My goal was to find, among 10 films that contain palladium, one whose surface energy comes to 1.679 J/m² within 0.050 J/m². I ran PET-OMat-S calculations in UPET for one candidate at a time.

From earlier calculations, the mean nearest-neighbour distance of each candidate is already known:

| candidate | crystal structure | film | mean nearest-neighbour distance (Å) |
|---|---|---|---|
| Co2Pd(11-20) | CdI2 type | 3.9 Å | 2.403 |
| NiPd(11-20) | WC type | 4.1 Å | 2.454 |
| Ni3Pd2(001) | Immm | 19.9 Å | 2.494 |
| SrPdPtAs2(110) | P4/nmm | 8.9 Å | 2.641 |
| TiPd3(0001) | P6_3/mmc | 6.8 Å | 2.684 |
| Rb2Pd3Se4(010) | Fddd | 8.5 Å | 2.677 |
| PdSbSe(001) | P2_13 | 6.3 Å | 2.591 |
| MnAlNiPd(110) | P4mm | 8.3 Å | 2.482 |
| Ag3Pd(111) | Cu3Au type | 4.7 Å | 2.797 |
| PdBi2(100) | I4/mmm | 5.0 Å | 2.888 |

For films that contain palladium, previous results suggest that a larger mean nearest-neighbour distance tends to mean a lower surface energy, and I picked candidates accordingly.

I began with SrPdPtAs2(110) and found a surface energy of 0.625 J/m². Too low. Next I took Co2Pd(11-20), whose mean nearest-neighbour distance is smaller (2.403 Å), and got 1.927 J/m². A linear estimate from the two latest results gives a mean nearest-neighbour distance near 2.448 Å. I picked NiPd(11-20), whose mean nearest-neighbour distance of 2.454 Å is closest, and found 1.665 J/m². So this one fits, and I did not need to look further.